Finding the strain along [1-100] under uniaxial stress that gives La2SeCl2F2 (R-3m) a target transverse strain

Calculations with PET-MAD-S 1.6+D3(BJ) in UPET are used to find out at which strain along [1-100] under uniaxial stress the transverse strain of La2SeCl2F2 (R-3m) equals -0.80 %, to within 0.08 %. Runs are available only at the following settings: -2.4, -1.2, +1.2 and +2.4 %.

The starting point is +1.2 %, and the result there is -0.41 %. A result that is too high can be corrected with a known relation, namely that a crystal that is stretched in one direction usually shrinks across it. Following it, the search continues at +2.4 %, which gives -0.80 %. With this result inside the tolerance, the workflow stops, having used two runs in total.